The aim is to locate the share of Pb replaced by Sr for which the density of PbO (P4/nmm) comes to 8.2 g/cm³ within 0.2 g/cm³, using LDA in SIESTA 5.4.2. Keep in mind that the available settings are limited to 0, 50, 75 and 100 %.

At 75 %, the first result is 6.9 g/cm³.

That is too low, and since a single run does not show which way to go, a second run was made at 50 %, giving 8.1 g/cm³.

That falls within the tolerance, so no further runs are needed.